For Al2AsP (Pmn2_1), the question is which strain along [010] under uniaxial stress yields a uniaxial stress of -2.1 GPa within 0.2 GPa. Calculations with GFN1-xTB, carried out in tblite 0.8.0, provide the answer. No settings other than -2.4, -1.2, +1.2 and +2.4 % were considered in the runs.

We begin at -1.2 %, where the calculation yields -1.1 GPa. The current value is too high, and the physics offers a clear guide here: more stretching needs more tensile stress. Following this, the search turns to -2.4 %, where the value is -2.2 GPa. With -2.2 GPa at -2.4 %, the target is met, and the search is complete after two runs.